At which biaxial strain in the (001) plane does the strain normal to the plane of HfTiAl4O10 (Amm2) come to 0.9 %, within 0.2 %? We answered this with PBEsol calculations in VASP. Only -2.4, -1.2, +1.2 and +2.4 % are available as settings for the runs.

The run at -2.4 % gives 1.8 %.

It is known that a crystal that is stretched in a plane usually gets thinner across it. The result so far was too high, so the next setting was +1.2 %. This gave -0.8 %.

A straight line through the last two runs reaches the target at about -1.2 %. The nearest available setting is -1.2 %, which gives 0.9 %.

The result is close enough to 0.9 %, so no further runs were needed.

All runs described above are collected in the following table, in order.

\begin{tabular}{lr}
\hline
strain (\%) & normal strain (\%) \\
\hline
-2.4 & 1.8 \\
1.2 & -0.8 \\
-1.2 & 0.9 \\
\hline
\end{tabular}